This section searches 10 crystals of space group I4/mmm that contain aluminium for a density of 5.1 g/cm³ within 0.1 g/cm³, calculating one candidate after another with SevenNet-0 in SevenNet. The mean atomic mass of each candidate, known beforehand, is given in the table.

```
candidate  mean atomic mass (u)
MnAl4Ni                    36.9
CeAl2Ga2                   66.7
TiAl2Ni                    40.1
TiAl8Co4                   38.4
AlGa2Co3                   57.2
TiAl2Co                    40.2
Al6CoNi2                   37.6
Al2Mo                      50.0
LuMn4Al8                   47.0
AlCo2Ni                    50.9
```

For crystals of space group I4/mmm that contain aluminium, earlier results indicate that the density is mostly higher where the mean atomic mass is higher. The search uses this as a guide.

Run 1: CeAl2Ga2, 5.6 g/cm³.

The value is above the target, which calls for a lower mean atomic mass. AlGa2Co3, at 57.2 u, gives 8.0 g/cm³.

For AlGa2Co3 the value departs from the target against the expected trend. Factors other than the mean atomic mass evidently contribute, and the search proceeds. Since the value lies above the target, Al6CoNi2 is chosen for its lower mean atomic mass of 37.6 u. It yields 4.2 g/cm³.

A straight line through the last two results puts the target at a mean atomic mass of about 42.2 u. Of the crystals left, TiAl2Co comes nearest, with 40.2 u, and gives 4.8 g/cm³.

Since the value lies below the target, LuMn4Al8 is chosen for its higher mean atomic mass of 47.0 u. It yields 5.2 g/cm³.

With this result the crystal matches the target of 5.1 g/cm³ within the tolerance, and the search stops.